Finding among films that contain oxygen a crystal with a given electron affinity

The target is an electron affinity of 4.549 eV, within 0.200 eV, and the candidates are 13 films that contain oxygen. Calculations with r2SCAN in the unnamed plane-wave code are run for one candidate after another. The table below lists the band gap of each candidate, taken from earlier calculations.

| candidate | crystal structure | film | band gap (eV) |
|---|---|---|---|
| TaGaO4(001) | P2/c | 5.0 Å | 3.425 |
| CuPbAsO4(010) | P-1 | 11.4 Å | 2.292 |
| CaO2(010) | C2/c | 7.1 Å | 3.145 |
| BeO(110) | P4_2/mnm | 14.7 Å | 6.135 |
| VTlO3(010) | Pbcm | 21.9 Å | 3.033 |
| CO2(100) | P4_12_12 | 10.2 Å | 5.824 |
| ScTaO4(010) | P2/c | 17.0 Å | 4.543 |
| NbGaO4(100) | I-4m2 | 5.7 Å | 2.260 |
| Nb2Cu3O8(010) | P-1 | 4.8 Å | 1.101 |
| Pb3O4(100) | Pbam | 13.6 Å | 1.593 |
| Ca2Ge3O8(110) | C2/m | 5.1 Å | 3.798 |
| MgNiO3(0001) | R-3 | 9.0 Å | 1.736 |
| BaSrO2(11-20) | R-3m | 3.8 Å | 2.338 |

Previous results for films that contain oxygen point to a common trend, in which candidates with a larger band gap mostly have a smaller electron affinity. This trend is used to pick the next candidate.

The search begins with BaSrO2(11-20), which gives 0.909 eV. The result is below the target. The search therefore moves to a crystal with a smaller band gap, Nb2Cu3O8(010) (1.101 eV), which gives 7.090 eV. From the last two points, a straight line predicts a band gap of roughly 1.610 eV. The nearest remaining crystal is Pb3O4(100), with 1.593 eV. It yields 4.677 eV. The search is complete after three runs, because this crystal matches the target within the tolerance.